# Search among crystals of three elements for a given mean nearest-neighbour distance

Task: among 8 crystals of three elements, find one with a mean nearest-neighbour distance of 1.833 Å ± 0.030 Å. Candidates are calculated one by one with SevenNet-l3i5+D3(BJ) in SevenNet 0.13.0.

The mean atomic mass, already known, is listed for each candidate:

```
candidate        mean atomic mass (u)
ZrTiO4 (P2_1)                   33.85
La5AlO9 (R3)                    57.70
In2Ge2O7 (C2/m)                 44.26
HfTi3Se8 (P1)                   79.49
ZnGeO3 (R3c)                    37.20
SiGe3O8 (C2/m)                  31.16
Cs3CeF6 (Fm-3m)                 65.28
BaTiO3 (R3m)                    46.64
```

In earlier results for crystals of three elements, the mean nearest-neighbour distance is mostly larger where the mean atomic mass is higher. This was taken as a guide for the search among crystals of three elements. The search begins with BaTiO3, which gives 2.067 Å. Above target, hence a candidate with a lower mean atomic mass: ZrTiO4 (mean atomic mass 33.85 u) gives 2.003 Å. Too high. Next is SiGe3O8, whose mean atomic mass is lower (31.16 u). Result: 1.830 Å. This result meets the target of 1.833 Å, so the crystal sought has been found, after three runs.